For CoNiSiSn (P4mm), the task is to find the biaxial strain in the (001) plane at which the Fermi velocity equals 3.595 ×10⁵ m/s to within 0.008 ×10⁵ m/s. The runs below are LDA calculations done in VASP. You may choose only among -1.5, -1, -0.5 and 0 %, since no other settings can be run.

We start at 0 %. This gives 3.485 ×10⁵ m/s. The first run used a setting at one end of the range, and its value came out too low. Only settings on one side remain, so the next run uses −1 %. It gives 3.573 ×10⁵ m/s. The last step went the right way but not far enough. The next run goes further, to −1.5 %, and gives 3.615 ×10⁵ m/s. Here the search stops without success. The results for the neighbouring settings −1.5 % and −1 % fall on opposite sides of 3.595 ×10⁵ m/s, and both miss the tolerance. The closer one is −1.5 %, at 3.615 ×10⁵ m/s. A straight-line estimate between them gives about −1.26 %.